We looked for the strain along [0001] under uniaxial stress at which the volume per atom of SnGeSiC (P3m1) comes to 18.875 Å³, allowing a tolerance of 0.020 Å³. Each run used PBEsol in GPAW 26.7.0. Calculations are available only at the following settings: 0, +1.2, +2.4 and +3.6 %.

The search begins at 0 %, which gives 18.401 Å³. The value so far is too low. Since stretching a crystal usually gives it more volume, the next setting to try is +2.4 %, which gives 18.719 Å³. From the last two runs, a linear estimate places the target at about +3.6 %. At +3.6 %, the closest available setting, the result is 18.878 Å³. This is within the tolerance of the target, so the search stops here after three runs.